The question is which strain along [100] under uniaxial stress gives Gd2AuSn4 (P-4m2) a volume per atom of 25.419 Å³, within 0.010 Å³. It is answered by calculations with PBEsol, carried out in VASP. Calculations are available only at the following settings: -2.4, -1.2, 0, +1.2 and +2.4 %.

At +1.2 %, the first run yields 25.570 Å³. Because stretching a crystal usually gives it more volume, a value that is too high points the search towards -1.2 %, where the result is 25.419 Å³. This is within the tolerance, and the search ends after two runs.